Going through crystals that contain selenium for one with the wanted bulk modulus

Looking for a bulk modulus of 93 GPa within 2 GPa among 12 crystals that contain selenium, calculating one candidate at a time with PET-OMAD-S in UPET 0.3.1.

For a start, here is the volume per atom of each candidate from earlier calculations.

| candidate | volume per atom (Å³) |
|---|---|
| Ge4SeS3 (R-3m) | 19.62 |
| Mg4Cd4Te3SeS4 (Imm2) | 27.52 |
| MgSnSeS (R3m) | 22.07 |
| Cd2Sn2TeSe3 (P4/mmm) | 25.38 |
| CdPb4Te2Se3 (Cm) | 28.96 |
| CdSn2Se2S (P3m1) | 24.03 |
| ZnBe2Cd4HgSe8 (Cm) | 24.33 |
| Sc4Se3S (Pm-3m) | 19.03 |
| Cd8Te3Se4S (R3m) | 29.88 |
| Cu2HgPbSeS3 (Cc) | 22.32 |
| LaSe (rock salt) | 27.27 |
| Zn2TeSe (Cm) | 25.08 |

In earlier results for crystals that contain selenium, those with a larger volume per atom mostly showed a lower bulk modulus. So we lean on the volume per atom when choosing. Starting with Cd2Sn2TeSe3: 54 GPa. Below target. Next is Sc4Se3S, with a smaller volume per atom (19.03 Å³). Result: 93 GPa. Sc4Se3S does it, with 93 GPa. That is two runs in total.